A search of crystals that contain lead for a chosen formation energy

Calculations with PET-OMat-S in UPET 0.3.1 are used, one candidate at a time, to find which of 13 crystals that contain lead reaches a formation energy of −0.1827 eV/atom, allowing 0.0400 eV/atom. Values of the mean nearest-neighbour distance from earlier calculations are available for all candidates and are shown below.

```
candidate       structure  mean nearest-neighbour distance (Å)
InFe6Pb5             Imm2                               2.6992
Ge7Pb                Pmm2                               2.5354
SnPb3S4             Pm-3m                               2.9836
Co2SnPb3             Fmm2                               2.8279
ZrPbTe3          P6_3/mmc                               3.0741
ZnCdSn2PbSe5           Cm                               2.7496
Ta2SiGe4Pb          P-42m                               2.5220
Zr2Pb3Te7          I4/mmm                               2.9584
KPb2          cubic Laves                               3.5855
Cs4SnPbSe6             Cm                               2.9407
PbSb               P4/mmm                               3.1538
GePb6C                 Cm                               2.6004
InPt5Pb            P4/mmm                               2.8404
```

Earlier results for crystals that contain lead show that those with a larger mean nearest-neighbour distance mostly have a lower formation energy, and this guides the choice of candidates.

The crystal Ta2SiGe4Pb comes first, and its formation energy turns out to be 0.6430 eV/atom. Since the result lies above the target, the next candidate should have a larger mean nearest-neighbour distance. The crystal ZrPbTe3, with 3.0741 Å, gives −0.3908 eV/atom. Following a straight line through the last two results, the target should lie at a mean nearest-neighbour distance of about 2.9630 Å. The nearest candidate still available is Zr2Pb3Te7, with 2.9584 Å, and it gives −0.3391 eV/atom. A straight line through the last two results puts the target at a mean nearest-neighbour distance of about 2.6084 Å. Of the candidates left, GePb6C comes nearest, at 2.6004 Å, and gives 0.4366 eV/atom. The last two results, taken on a straight line, point to a mean nearest-neighbour distance of about 2.8862 Å, so InPt5Pb is chosen, whose mean nearest-neighbour distance of 2.8404 Å is closest among those left. It gives −0.2063 eV/atom. The result lies within the allowed deviation from the target, and this crystal ends the search.